In this exercise we look for the pressure at which Sn2Pb3Te3Se2 (I4mm) has a density of 7.48 g/cm³, within 0.05 g/cm³. The calculations are done with PBE in VASP. We are restricted to the settings 0, 2, 4 and 6 GPa, and no other runs can be performed.

At 0 GPa, the starting point, the result is 7.12 g/cm³. At this stage the value is too low. It is known that pressure raises the density, and so the setting 2 GPa should bring the value closer to the target. The run gives 7.49 g/cm³. The result is within the tolerance of the target, so we stop here, having made two runs.